Search among crystals of two elements for a target elastic constant C11

The aim is to find, among 11 crystals of two elements, one with an elastic constant C11 of 166 GPa, within 10 GPa. Candidates are calculated one after the other with SevenNet-l3i5 in SevenNet 0.13.0.

Previous calculations provide the following volume per atom for the candidates.

\begin{tabular}{lr}
\hline
candidate & volume per atom (Å³) \\
\hline
CoCu (WC type) & 11.43 \\
CaSn3 (Cu3Au type) & 27.28 \\
CrNi4 (I4/m) & 10.92 \\
Ni3Sn (Cu3Au type) & 12.93 \\
Cu2Te (antifluorite) & 19.35 \\
InS (rock salt) & 22.55 \\
NbIr3 (Cu3Au type) & 15.19 \\
TaO2 (Pa-3) & 10.96 \\
CoCu2 (I4/mmm) & 11.61 \\
La2O3 (P-3m1) & 16.61 \\
Ni2Ge3 (P-3m1) & 14.67 \\
\hline
\end{tabular}

Earlier results for crystals of two elements show that those with a larger volume per atom mostly have a lower elastic constant C11. This guides the choice of candidates.

For CoCu, the first candidate, the elastic constant C11 is 291 GPa. Since the value is above the target, the search moves to a larger volume per atom. La2O3, at 16.61 Å³, yields 191 GPa. By a linear estimate, the target corresponds to a volume per atom of about 17.91 Å³. Among the remaining crystals, Cu2Te at 19.35 Å³ is closest. It gives 69 GPa. No match was found in this search. Based on the computed values and the rule used to pick candidates, the crystal sought should have its volume per atom between 16.61 Å³ and 19.35 Å³. The untried candidates all lie outside this range. La2O3 came closest, with 191 GPa.